We search 12 crystals that contain strontium for one with a Young's modulus of 254.20 GPa to within 7.00 GPa. Candidates are calculated one after another using PBEsol in Quantum ESPRESSO.

As a starting point, the table below gives the formation energy of each candidate, taken from earlier calculations.

```
candidate           formation energy (eV/atom)
BaSrTiSnO6 (F-43m)                      -2.772
Sr2TiMnO6 (Fm-3m)                       -2.851
SrLaCu4Si4 (Cmmm)                       -0.519
Sr3PbO (Pm-3m)                          -1.531
SrZn5 (P6/mmm)                          -0.203
SrTi2PbO6 (Fm-3m)                       -2.831
SrCaBrN (P2/m)                          -1.485
Ba2SrAl3Si3H3 (R3)                      -0.484
SrCaFe4As4 (Cmmm)                       -0.557
SrAg2Ge2 (I4/mmm)                       -0.385
Sr2TaGaO6 (Fm-3m)                       -2.872
SrFeO2 (P4/mmm)                         -2.030
```

For crystals that contain strontium, earlier results indicate that the Young's modulus is mostly lower when the formation energy is higher. The search makes use of this.

The search begins with SrZn5. Its Young's modulus is 97.32 GPa.

Because this is too low, the search moves to SrFeO2, a crystal with a lower formation energy of -2.030 eV/atom. Its result is 191.63 GPa.

Since the result is too low, the next candidate should have a lower formation energy. We choose Sr2TaGaO6, with -2.872 eV/atom, and obtain 251.04 GPa.

With this result, the crystal sought has been found, after three runs in total.